The task is to find, among 12 crystals of space group Pmm2, one with an effective electron mass of 0.864 mₑ ± 0.030 mₑ. The candidates are calculated one after another with PBE in GPAW 26.7.0.

For each candidate, the table lists the minimum direct gap obtained in earlier calculations.

```
candidate     minimum direct gap (eV)
Zr3HfO8                          4.23
MgCd2SnS4                        1.73
MgCd2SnSe4                       1.39
Al8AsP7                          1.52
Sr2HfPbO6                        1.23
Ba3ZrTi2O9                       2.56
KLuTeSe                          1.80
MgCd2SnO4                        1.71
Zn3CdTe3S                        0.56
CdPb3Te3S                        0.91
Al2In2SbAs2P                     0.40
BaSrZr2O6                        3.52
```

For crystals of space group Pmm2, earlier results indicate that a larger minimum direct gap mostly goes with a larger effective electron mass. The search uses this relation.

1. The first candidate is MgCd2SnS4. Its effective electron mass comes out as 0.393 mₑ.
2. Since the value falls short of the target, we turn to a crystal with a larger minimum direct gap, Zr3HfO8 (4.23 eV). Its result is 0.847 mₑ.

With a result this close to 0.864 mₑ, this crystal is the one looked for, and the search is complete.